### Strain along [100] under uniaxial stress needed to reach a target uniaxial stress for Si2GeO6 (C222)

Sought here is the strain along [100] under uniaxial stress that gives Si2GeO6 (C222) a uniaxial stress of 1.3 GPa within 0.2 GPa. The values come from rigid-ion Morse in LAMMPS. At settings other than -2, -1, +1 and +2 %, no runs can be done.

First run: +2 %, giving 2.4 GPa. Next is +1 %, chosen because more stretching needs more tensile stress and the value so far is too high. It gives 1.2 GPa. The target of 1.3 GPa is met within the tolerance, and the search is complete after two runs.